To identify which of 10 crystals of space group Immm that contain arsenic reaches a formation energy of -0.545 eV/atom, within 0.040 eV/atom, the candidates are calculated in turn with PBE in VASP. Values of the volume per atom, obtained in earlier calculations, are given for each candidate in the following table.

```
candidate,volume per atom (Å³)
SrTb2Fe6As6,16.4
Cs2HfAsP,41.0
Sm3Co4Sn2As2,18.9
Sn3SbAs2,26.2
AlIn5As6,24.5
Sc2AlAs3,20.1
Sn3Sb2As,27.9
Er3Ni6As2P4,14.6
La9Mn8Fe2As10,20.5
Cs2ZrAsP,41.5
```

Earlier results for crystals of space group Immm that contain arsenic show that a larger volume per atom mostly goes with a higher formation energy. This is used to guide the choice.

Er3Ni6As2P4 is calculated first and yields -0.921 eV/atom.

As the value is too low, AlIn5As6 is calculated next, its volume per atom being larger at 24.5 Å³. The result is 0.089 eV/atom.

The last two results, joined by a straight line, suggest a volume per atom of about 18.3 Å³. Among those left, Sm3Co4Sn2As2 (18.9 Å³) is closest, and it gives -0.557 eV/atom.

With this result, the search is concluded. This crystal meets the target.